### Required thickness of a film with (11-20) faces for a target surface energy in CoAg (WC type)

This memo tracks a search on CoAg (WC type). The thickness of a film with (11-20) faces is varied until the surface energy is 1.245 J/m² within 0.008 J/m². All runs use EAM in LAMMPS. The calculations cover 4.1, 5.4, 6.8 and 8.1 Å. No other settings are available.

We begin at 5.4 Å and get 1.307 J/m². The value is above target. To find the direction, we run at 8.1 Å. Result: 1.250 J/m². The result is close enough to 1.245 J/m². The search ends here, after two runs.